Finding the strain along [100] under uniaxial stress that gives BaMgTe2O7 (Ama2) a wanted band gap

Question: what strain along [100] under uniaxial stress gives BaMgTe2O7 (Ama2) a band gap of 3.71 eV, within 0.01 eV? Runs at several settings with HSE06@PBE in GPAW 26.7.0 answer it. Structural relaxation was done first, with r2SCAN, and the calculations here were run on the resulting structures. The calculations are limited to -3, -1.5, 0, +1.5 and +3 %, and no other settings are possible.

Starting at +1.5 %, the value comes out as 3.75 eV. That is higher than wanted, but from one run the direction is unclear. A run at −1.5 % gives 3.84 eV. A linear estimate through the two latest runs points to about +2.8 %. Taking the nearest setting, +3 %, we obtain 3.68 eV. Since +1.5 % and +3 % are adjacent settings and the target 3.71 eV lies between their results, the search cannot go further. Neither result is within the tolerance. The closer is +3 %, giving 3.68 eV. A linear estimate between the two places the target at roughly +2.4 %.